For AlInAs2 (P-4m2), the goal is a maximum zone-centre phonon frequency without LO shift of 318 cm⁻¹, with a tolerance of 1 cm⁻¹. The setting to vary is the biaxial strain in the (001) plane, and each run is a MACE-MPA-0 calculation in MACE. The available runs cover 0, +1, +2 and +3 % and nothing in between.

At +2 %, the first calculation yields 314 cm⁻¹. The value is below the target. One point gives no direction, so we try 0 % next and get 321 cm⁻¹. The last two results, joined by a straight line, suggest about +0.9 %. At +1 %, the nearest setting on offer, the value is 318 cm⁻¹. This lies close enough to the target to end the search.